We seek the share of Mg replaced by Zn for which the formation energy of Mg2GeO4 (spinel) equals -2.50 eV/atom within 0.04 eV/atom. The calculations are done with vdW-DF-C09 using SIESTA. The set of possible settings was limited to 0, 25, 50, 75 and 100 %.

The starting point is 75 %. It gives -1.90 eV/atom. The result is above the target. With only one point, the direction is unknown. A run at 25 % gives -2.32 eV/atom. A linear estimate from the last two points puts the target near 4 %. We run at 0 %, the closest setting available. The result is -2.52 eV/atom. This value meets the target of -2.50 eV/atom within the tolerance. The search is complete.